The question here is which of 14 crystals that contain zirconium has a density of 7.09 g/cm³, within 0.30 g/cm³, where the density is calculated with PET-OMat-S in UPET 0.3.1 one candidate at a time.

We already have the mean atomic mass for all candidates, and it is listed here.

| candidate | structure | mean atomic mass (u) |
|---|---|---|
| ZrSi7Ge3C5 | Pm | 35.36 |
| Ba2Mg3Zr2Co2 | P2/m | 71.99 |
| ZrSn3S8 | R-3m | 58.65 |
| Ba2ZrTiO6 | P4/mmm | 50.97 |
| ZrGe2O6 | C222 | 36.94 |
| ZrCu2Si2 | I4/mmm | 54.90 |
| BaZrPt4 | F-43m | 168.15 |
| Zr3VRuMoSi3 | Pm | 67.32 |
| ZrNiRuSi2 | I-4m2 | 61.43 |
| ZrGeO4 | I-4m2 | 37.98 |
| Zr2Ti3MoN6 | Cm | 42.17 |
| Zr2HfGa | Heusler | 107.67 |
| ZrHf2CN2 | Immm | 81.37 |
| ZrSnSe2S2 | C2 | 72.00 |

For crystals that contain zirconium, earlier results suggest that the mean atomic mass and the density mostly rise together, so those with a higher mean atomic mass tend to have a higher density. This guides the choice.

For ZrHf2CN2, the first candidate, the calculation yields 11.14 g/cm³.

The target lies below this value. The next crystal should have a lower mean atomic mass, and ZrSi7Ge3C5, at 35.36 u, is chosen. Its result is 4.27 g/cm³.

Drawing a straight line through the two latest results suggests a mean atomic mass of roughly 54.25 u. The closest remaining crystal is ZrCu2Si2, at 54.90 u, which yields 6.30 g/cm³.

Fitting a straight line through the two most recent results gives a mean atomic mass of about 62.50 u, and the nearest remaining candidate, ZrNiRuSi2 at 61.43 u, yields 6.93 g/cm³.

That matches the target of 7.09 g/cm³ closely enough, and this crystal is the one the search was after.